Goal: a maximum zone-centre phonon frequency without LO shift of 554 cm⁻¹, within 8 cm⁻¹, among 13 crystals of space group P-43m that contain oxygen. Method: PBEsol in VASP, applied to one candidate after another.

Previous calculations already give one property for each candidate. That property is the volume per atom. The table shows it.

```
candidate,volume per atom (Å³)
Hf3GeO8,10.459
Zr3SiO8,10.487
Zr3TiO8,10.774
Zr3GeO8,10.727
Cu4SO,15.592
TiNb3O8,10.179
Zn3CdO4,12.844
Be4Te3O,17.336
Be4Se3O,13.931
Mg3ZnO4,11.884
NbCu3O4,16.598
Zr3HfO8,10.942
Be4S3O,12.074
```

Earlier results for crystals of space group P-43m that contain oxygen show a trend. Those with a larger volume per atom mostly have a lower maximum zone-centre phonon frequency without LO shift. We use this to guide the choice.

1. The search begins with TiNb3O8, which gives 712 cm⁻¹.
2. The last result is too high. So the next candidate has a larger volume per atom: Be4Se3O, at 13.931 Å³. It gives 645 cm⁻¹.
3. The result is too high. NbCu3O4 has a larger volume per atom, namely 16.598 Å³. It comes out at 692 cm⁻¹.
4. This goes against the rule of thumb: NbCu3O4 lies further from the target. The volume per atom alone does not decide the outcome. We go on. We are above the target. We pick a crystal with a larger volume per atom. That is Be4Te3O, with 17.336 Å³, and it gives 553 cm⁻¹.

That crystal meets the target of 554 cm⁻¹. The search ends after four runs.